Which share of Si replaced by Ti gives SiO2 (P3_221) the density I wanted

I searched for the share of Si replaced by Ti at which the density of SiO2 (P3_221) comes to 2.493 g/cm³, with a tolerance of 0.010 g/cm³, running MACE-MPA-0 in MACE. Runs are only possible at 0, 33.3, 66.7 and 100 %, so I'll stick to those.

At 33.3 % the first calculation gives 2.424 g/cm³.

This is below the target, but one run isn't enough to know where to go, so the second run was at 0 %, giving 2.487 g/cm³.

That falls inside the tolerance, and the search took two runs in total.